For Bi2Te2Se (R-3m), the biaxial strain in the (0001) plane is varied until the volume per atom comes within 0.08 Å³ of 31.10 Å³. All runs use SevenNet-0+D3(BJ) in SevenNet. Calculations can be run at -4.5, -3, -1.5 and 0 % and at no other settings.

The first run, at 0 %, gives 31.66 Å³. The value so far is too high. It is known that stretching a crystal usually gives it more volume. The next setting is therefore −1.5 %. It gives 31.31 Å³. The next setting comes from a straight line through the last two runs, which gives about −2.4 %. The nearest available choice is −3 %. The run there gives 30.93 Å³. The target of 31.10 Å³ is bracketed by −3 % and −1.5 %. These are adjacent settings. Neither result lies within the tolerance. −3 % gives the closest value, 30.93 Å³. On a straight line between the two, the target is reached at about −2.3 %.

Runs, in the order performed:

```
strain (%),volume per atom (Å³)
0,31.66
-1.5,31.31
-3,30.93
```